The task: find the pressure at which the change in volume per atom of ZrSnSe4 (P-4m2) comes to -4.916 %, within 0.200 %. The runs use PET-OMAD-S in UPET 0.3.1. The choice of settings is fixed. Calculations can be done at 1, 2, 3 and 4 GPa, and at no other values.

First try: 3 GPa. This gives -4.271 %. Too high, then. With one run, the direction is not yet clear. We try 1 GPa next and get -1.556 %.

The change went the wrong way. So the next run is at 4 GPa. The result is -5.477 %. At this point the search stops. Neither 3 GPa nor 4 GPa is within the tolerance, although -4.916 % lies between their results. The two are neighbours. Closest is 4 GPa, with -5.477 %. Interpolating linearly gives about 3.5 GPa for the target.